Task: among 8 crystals that contain carbon, find one with a mean nearest-neighbour distance of 2.125 Å ± 0.020 Å. Candidates are calculated one by one with r2SCAN in the unnamed code. The mean atomic mass, already known, is listed for each candidate:

| candidate | structure | mean atomic mass (u) |
|---|---|---|
| Co4BC | Fdd2 | 43.1 |
| Hf3WC4 | P4/mmm | 95.9 |
| NbV2B2C | P-3m1 | 38.1 |
| Si2Ge3C7 | Cm | 29.8 |
| MgBeC | half-Heusler | 15.1 |
| Ta2SiC | Pmm2 | 100.5 |
| Gd4BiSbC4 | P4/mmm | 100.8 |
| Ti8C5 | R-3m | 34.1 |

For crystals that contain carbon, a higher mean atomic mass has mostly been found together with a larger mean nearest-neighbour distance in earlier results. The next candidate was selected on this basis. For Gd4BiSbC4, taken first, the mean nearest-neighbour distance is found to be 2.606 Å. This is too high, so a crystal with a lower mean atomic mass is taken next: NbV2B2C, with 38.1 u. It gives 2.151 Å. From a straight line through the latest two points, a mean atomic mass of about 34.5 u is expected. Ti8C5 (34.1 u) is calculated next: 2.111 Å. This matches the target within the tolerance, and the search ends with this crystal.